Which of 11 crystals that contain germanium has an electronic permittivity of 3.048, within 0.200? To answer this, the candidates are calculated one at a time with PBEsol in Quantum ESPRESSO 7.5. Below, the band gap of each candidate is given. All values stem from earlier calculations.

```
candidate,structure,band gap (eV)
HfGe5N8,I-4,1.44
SiGe3C4,P-43m,1.65
GeO2,P4_32_12,3.41
MgGeN2,I-42d,2.59
HfPdGe,half-Heusler,0.58
GeO2,Fd-3m,2.82
SiGeO4,P2_12_12,3.34
Cs2GeCl6,Fm-3m,2.16
GeSiC2,Cm,2.28
TiGeO4,P2_1/c,1.48
ZrSiGe2O8,Cmmm,2.17
```

The choice is guided by earlier results. For crystals that contain germanium, those with a larger band gap mostly show a lower electronic permittivity.

The search starts with ZrSiGe2O8. It gives 4.541. This is too high. So the next candidate should have a larger band gap. It is MgGeN2, with a band gap of 2.59 eV. It gives 5.137. This is further from the target than before, although the rule of thumb said otherwise. The case of MgGeN2 shows that the band gap is not all that counts. The search goes on. Since the result is too high, we choose a crystal with a larger band gap. This is SiGeO4, at 3.34 eV. Its result is 3.990. Since this is too high, GeO2 (P4_32_12) is chosen next. Its band gap, 3.41 eV, is larger. It gives 2.962. This crystal fits. Four runs were made in all.